Required pressure for a given lattice parameter a of BaSe (rock salt)

Goal: find the pressure that brings the lattice parameter a of BaSe (rock salt) to 6.31 Å within 0.02 Å, using PBEsol calculations in CP2K 2026.2. The settings open to me are 0, 2, 4 and 8 GPa. Nothing in between can be run.

Starting point: 0 GPa, with a result of 6.63 Å. The value so far is too high. Since pressure usually shortens the lattice parameters, I moved to 2 GPa, which gave 6.52 Å. From the last two runs, a linear estimate points to about 5.8 GPa, so I chose 4 GPa as the nearest available setting. It gives 6.44 Å. A linear estimate from the last two points puts the target near 7.3 GPa. I ran the closest setting, 8 GPa, and got 6.31 Å. That meets the target within tolerance. I ended the search after four runs.